## On the choice of pressure for a given change in volume per atom of Sr3Hf2O7 (I4/mmm)

The question addressed is which pressure brings the change in volume per atom of Sr3Hf2O7 (I4/mmm) to -1.10 %, within 0.10 %. Answers are obtained from PET-OMat-S calculations carried out in UPET. Within this study, a crystal can be evaluated at 1.5, 3, 4.5 and 6 GPa only.

Starting at 4.5 GPa, one obtains -3.05 %. As the result falls short of the target and its dependence on the setting is not yet known, a second point is taken at 6 GPa, which gives -3.97 %. A linear estimate from the last two runs places the target near 1.3 GPa. The closest setting available is 1.5 GPa, which yields -1.07 %. This agrees with the target of -1.10 % within the tolerance, and the search ends after three runs.